## Dependence of the strain normal to the plane of Ga3InO6 (R3) on biaxial strain in the (0001) plane

This section determines, by PBEsol calculations in VASP, the biaxial strain in the (0001) plane for which the strain normal to the plane of Ga3InO6 (R3) is −0.782 %, within 0.200 %. No settings other than -2, -1, +1 and +2 % are accessible to calculation.

The initial run is made at −1 % and gives 0.859 %. At this stage the result was too high. It is known that a crystal that is stretched in a plane usually gets thinner across it. Accordingly, the search moved to +2 %, where the calculated value was −1.579 %. A linear estimate from the last two runs places the target near +1.0 %. The closest available setting is +1 %, which gives −0.794 %. This result lies within the tolerance, and the search ended.